TiCo (CsCl type): finding the thickness of a film with (110) faces that gives the wanted maximum atomic spin moment

We calculate the maximum atomic spin moment of TiCo (CsCl type) with vdW-DF2 in SIESTA 5.4.2 at several values of the thickness of a film with (110) faces, and stop when it reaches 0.464 μB within 0.020 μB. We relax the crystal structures with PBE before these calculations. We restrict the search to 6.3, 8.4, 10.5 and 12.7 Å, since the setup allows runs at these settings only.

The first run, at 10.5 Å, gives 0.746 μB. This is too high, and one run does not show which way to go, so we make a second run at 12.7 Å. It gives 0.839 μB. The direction is wrong, so the next run is at 8.4 Å, on the opposite side. It yields 0.637 μB. We move in the right direction but fall short, so the next run is at 6.3 Å, further on. It yields 0.474 μB. That meets the tolerance, and the search for 0.464 μB ends here.